### Finding the right isotropic strain for the volume per atom of MoP (P-6m2)

You wanted to know what isotropic strain brings the volume per atom of MoP (P-6m2) to 13.60 Å³, give or take 0.04 Å³. I ran PBE calculations in the unnamed code to find out. I should mention that I'm limited to -3, -2.17, -1.95, 0, +1.62 and +5.35 %, and runs at any other setting aren't possible.

Starting at +5.35 %, I obtained 16.99 Å³.

Because a stretched lattice has more volume per atom, a value that is too high tells you which side of the range to search. I therefore went to 0 % and got 14.54 Å³.

Going by a straight line through the two most recent runs, the target should lie near −2.05 %. I used the nearest available setting, −1.95 %, which gave 13.71 Å³.

Fitting a straight line to the last two runs points to about −2.21 %. The run at −2.17 %, as close to that as the settings allow, gave 13.61 Å³.

That falls within the tolerance, so no further runs were needed.